# Selection by volume per atom within a set of crystals of space group P3m1

Which of the 13 crystals of space group P3m1 has a volume per atom of 11.6 Å³, within 0.8 Å³? To answer this, candidates were calculated one after another with r2SCAN in the unnamed code. For each candidate the mean atomic mass is already available, and the values are listed below.

| candidate | mean atomic mass (u) |
|---|---|
| SiSn2 | 88.5 |
| TaMoCS | 80.2 |
| Zn3CdS4 | 54.6 |
| ZrSi3C4 | 27.9 |
| ScAlGa2N4 | 33.4 |
| AlB3AsN3 | 22.0 |
| WMoSiGe | 95.1 |
| InBPN | 42.7 |
| NbW2CN2 | 83.4 |
| ZrTi2Mo3N6 | 46.6 |
| Ta3VC2 | 103.0 |
| ZnCd5Te6 | 116.1 |
| Ni2CuSn | 74.9 |

Earlier data for crystals of space group P3m1 suggest that the mean atomic mass and the volume per atom vary together: where the mean atomic mass is higher, the volume per atom is mostly larger as well. The choice of candidates followed this pattern.

For the first candidate, ZnCd5Te6, the calculation gave 34.1 Å³.

Since the value was too high, ZrSi3C4 was calculated next, its mean atomic mass of 27.9 u being lower. The result was 11.7 Å³.

As the value lies within the tolerance, this is the crystal sought, found after two runs.